SiO2 (P6_222): band gap against strain along [0001] under uniaxial stress

Which strain along [0001] under uniaxial stress gives SiO2 (P6_222) a band gap of 7.45 eV, to within 0.01 eV? Calculations with HSE06@PBE in GPAW 26.7.0 are used to find out. All structures had been relaxed with r2SCAN before these calculations were made. Consider only 0, +1, +2 and +3 %, since runs at any other setting are not possible here.

The first run, at +1 %, gives 7.50 eV. The value is above the target, and a single point gives no direction. We therefore try 0 %, which gives 7.53 eV. From the last two runs, a linear estimate gives +2.7 %. The run at the nearest setting, +3 %, yields 7.44 eV. The value is accepted. In total, three runs were made.